**Matching a target formation energy among crystals of space group C2/m**

We search 9 crystals of space group C2/m for one with a formation energy of -2.505 eV/atom within 0.100 eV/atom, calculating the formation energy with AM05 in SIESTA for one candidate at a time.

We list the known mean atomic mass of all candidates below.

```
candidate  mean atomic mass (u)
AgAsO2                    53.70
Sn4Te2SeS                105.13
Pb4Te2SeS                149.38
BaLa2Cl8                  63.52
TiTa2NbO8                 52.56
Ge4Te2SeS                 82.09
InCu2                     80.64
Ta2W3                    182.68
Hf2In2O7                  63.51
```

For crystals of space group C2/m, earlier results link a higher mean atomic mass to a higher formation energy in most cases, which directs the search. Starting with Sn4Te2SeS, we find a formation energy of -0.390 eV/atom. This is too high, so we turn to a crystal with a lower mean atomic mass: TiTa2NbO8, with 52.56 u, gives -2.827 eV/atom. The straight line through the last two results meets the target at a mean atomic mass of about 59.51 u, so Hf2In2O7, with 63.51 u, comes next. It gives -2.522 eV/atom. This crystal is the one sought, and the search ends.